### Finding the thickness of a film with (001) faces that gives Au2Pd (Cmcm) a target work function

This search looks for the thickness of a film with (001) faces that brings the work function of Au2Pd (Cmcm) to 5.166 eV, to within 0.006 eV, using PBE calculations in GPAW 26.7.0. The set of permitted settings is limited to 4.1, 6.2, 8.2 and 10.3 Å.

A first calculation at 8.2 Å gives 5.181 eV.

The result lies above the target. To find the direction, a second run at 4.1 Å is needed, and it gives 5.315 eV.

Wrong direction, so the next run is placed at 10.3 Å, on the other side, with the result 5.165 eV.

With this result inside the tolerance, the workflow finishes after three runs.